The target is a mean nearest-neighbour distance of 2.4715 Å for AlGaIn4P6 (Pm), within 0.0010 Å. The setting to vary is the strain along [100] under uniaxial stress. Each run uses PBE in VASP. The choice of setting is limited to -3, -1.5, 0, +1.5 and +3 %.

At 0 %, the first run gives 2.4671 Å. The result is too low. Recall that stretching a crystal usually moves its atoms apart. We therefore try +1.5 % and get 2.4718 Å. That is close enough. The search took two runs. To hit 2.4715 Å exactly, interpolation suggests a setting of about +1.40 %.